Find, with PET-OMat-S in UPET 0.3.1, the biaxial strain in the (10-10) plane that gives BaTiSi3O9 (P-6c2) a density of 3.58 g/cm³ within 0.01 g/cm³. The search is restricted to the settings -1, -0.5, 0, +0.5 and +1 %.

First, at 0 %, the result is 3.54 g/cm³. So far the value is too low, and stretching a crystal usually lowers its density. This points to -0.5 %, giving 3.56 g/cm³.

The last two runs, joined by a straight line, point to about -1.00 %. At -1 %, the closest available, the result is 3.59 g/cm³. The target of 3.58 g/cm³ is met within the tolerance, and the search stops here.

The table lists every run above in order of execution.

```
strain (%)  density (g/cm³)
0                      3.54
-0.5                   3.56
-1                     3.59
```